## On the strain along [010] under uniaxial stress required for a target mean nearest-neighbour distance in ZrPtS4 (P2/m)

The aim is to find the strain along [010] under uniaxial stress that brings the mean nearest-neighbour distance of ZrPtS4 (P2/m) to 2.4419 Å within 0.0005 Å, using PBE+D3(BJ) calculations performed in VASP. The available runs are restricted to the settings -4.5, -3, -1.5 and 0 %.

The initial run is made at 0 % and gives 2.4490 Å.

The last value was too high. Because stretching a crystal usually moves its atoms apart, the search continued at -1.5 %, where the value is 2.4460 Å.

From the last two runs, a linear estimate puts the target at approximately -3.6 %. The next run is therefore at -3 %, the nearest setting available, and gives 2.4420 Å.

With this result the target of 2.4419 Å is met within the tolerance, and the search ends.

The following table summarises every run in the order in which it was carried out.

```
strain (%),mean nearest-neighbour distance (Å)
0,2.4490
-1.5,2.4460
-3,2.4420
```